Sought here is a crystal among 13 crystals of three elements with a formation energy of -0.686 eV/atom, within 0.070 eV/atom. Values come from PBE in VASP 6.6.1, one candidate at a time.

From earlier calculations, each candidate has a known mean nearest-neighbour distance:

```
candidate  structure  mean nearest-neighbour distance (Å)
Cr3MoO8         Cmmm                                1.930
NbRuO4          Cmmm                                2.014
MgSiO3          Ibam                                1.697
Zr3TaSi8        C222                                2.621
Nb2BO           R-3m                                2.247
MnInNi2     P4_2/mmc                                2.579
In3AsP2           Cm                                2.595
Tl2PdCl4      P4/mmm                                2.621
Co3IrSi4          R3                                2.345
NaAuO         P4/mmm                                2.175
TaNiN2         P-6m2                                2.162
Co2IrSi6      I4/mmm                                2.337
NaInS         P4/mmm                                2.710
```

Guiding the choice is a trend from earlier results for crystals of three elements: those with a larger mean nearest-neighbour distance mostly have a higher formation energy. First up: MnInNi2, with a formation energy of -0.056 eV/atom. With the value too high, Co2IrSi6 is tried next for its smaller mean nearest-neighbour distance of 2.337 Å. Result: -0.468 eV/atom. Drawing a straight line through the last two points suggests a mean nearest-neighbour distance of roughly 2.209 Å, so NaAuO (2.175 Å) is next. It gives -0.712 eV/atom. This crystal is the one sought, matching -0.686 eV/atom. The search ends after three runs.